For MoSe2 (P6_3/mmc) we are looking for the number of layers that gives an ionisation energy of 5.29 eV, with a tolerance of 0.01 eV. The calculations use LDA in PySCF. We took the structures as relaxed with rev-vdW-DF2 and did not relax them again. The list of possible settings is short: 1, 2, 3 and 4 layers. Nothing outside that list can be run.

We begin at 1 layer, which gives 5.45 eV.

Since the first run sat at one end of the range and its value was already too high, there is only one direction left to go. So we move to 2 layers, which gives 5.29 eV.

That is within the tolerance, and the search stops after two runs.